This memo records a search for the strain along [001] under uniaxial stress at which TiCo2 (cubic Laves) reaches a uniaxial stress of -3.391 GPa, give or take 0.300 GPa. All runs use SevenNet-0 in SevenNet 0.13.0. Runs are available only at -3, -1.5, +1.5 and +3 %.

A first calculation at -1.5 % yields -1.713 GPa. It is known that more stretching needs more tensile stress. The value I have is too high, so I stepped to -3 % on the appropriate side and obtained -3.555 GPa. The result is within tolerance of the target, so no further runs are needed. Total: two runs. If I interpolate between the runs, -3.391 GPa itself would fall at about -2.87 %.